**Finding the pressure that gives Al4C3 (R-3m) a target basal-plane thermal expansion coefficient at 300 K**

At what pressure does the basal-plane thermal expansion coefficient at 300 K of Al4C3 (R-3m) come to 3.61 ×10⁻⁶/K, within 0.10 ×10⁻⁶/K? To find out, we ran PET-OMAD-S calculations in UPET at several settings. Only the settings 0, 5, 10, 15 and 20 GPa are available for runs, so the search is limited to these.

Starting from 0 GPa, the result is 5.57 ×10⁻⁶/K. Since the extreme setting we began with gave a value that was too high, the search could only proceed in one direction. Running 5 GPa next gave 4.58 ×10⁻⁶/K. The linear estimate from the last two runs is about 9.9 GPa. The closest setting we can use is 10 GPa, which yields 4.25 ×10⁻⁶/K. Drawing a straight line through the last two results puts the target near 19.7 GPa, so we run at 20 GPa, the closest setting available, and get 3.03 ×10⁻⁶/K. A straight line through the last two runs reaches the target at about 15.2 GPa. The nearest available setting is 15 GPa, and it gives 3.64 ×10⁻⁶/K. This lies within the tolerance of the target, so the search ends here, after five runs.

For reference, all of these runs are collected here in the order in which they were made.

\begin{tabular}{lr}
\hline
pressure (GPa) & basal-plane thermal expansion coefficient at 300 K (×10⁻⁶/K) \\
\hline
0 & 5.57 \\
5 & 4.58 \\
10 & 4.25 \\
20 & 3.03 \\
15 & 3.64 \\
\hline
\end{tabular}